### Screening films with (11-20) faces for a chosen ionisation energy

We search 9 films with (11-20) faces for one with an ionisation energy of 7.99 eV, within 0.05 eV. Each candidate is calculated separately with PW91 in SIESTA.

Earlier calculations give the band gap of each candidate. They are listed below.

| candidate | crystal structure | film | band gap (eV) |
|---|---|---|---|
| GaInN2(11-20) | – | 8 Å, In at the surface | 0.78 |
| ZnCdTe2(11-20) | R3m | 9.0 Å | 1.62 |
| Rb2SnF6(11-20) | P-3m1 | 9.3 Å | 4.36 |
| CuCl(11-20) | wurtzite | 3.8 Å | 2.02 |
| Al2Ga5In3N10(11-20) | – | 8 Å, Al at the surface | 1.05 |
| MgZnSe2(11-20) | – | 8 Å, Se at the surface | 2.32 |
| Al2PN(11-20) | R3m | 3.4 Å | 2.74 |
| MgSe(11-20) | wurtzite | 8.4 Å | 2.91 |
| Si(11-20) | P6_3/mmc | 7.6 Å, H-capped | 1.76 |

For films with (11-20) faces, those with a larger band gap mostly have a higher ionisation energy. We use this to choose the next candidate.

The first candidate is ZnCdTe2(11-20). Its ionisation energy comes out as 5.37 eV.

That falls short. A larger band gap should help, so we take MgSe(11-20) with 2.91 eV. It yields 6.38 eV.

The value is below the target. We move to a larger band gap and try Rb2SnF6(11-20) (4.36 eV), which gives 7.97 eV.

The target is met by Rb2SnF6(11-20), at 7.97 eV, after three runs.